Goal: a uniaxial stress of -3.86 GPa ± 0.70 GPa for TiSi2 (Fddd), by varying the strain along [100] under uniaxial stress. Calculations: PET-OMAD-S, UPET 0.3.1. Runs are possible only at -2.4, -1.2, +1.2 and +2.4 %.

The first run, at +2.4 %, gives 6.45 GPa. Because more stretching needs more tensile stress, a value that is too high calls for +1.2 %. Result: 3.35 GPa.

A straight line through the last two runs reaches the target near -1.6 %. The nearest available setting, -1.2 %, gives -3.64 GPa. This meets the target: -1.2 % gives -3.64 GPa, after three runs.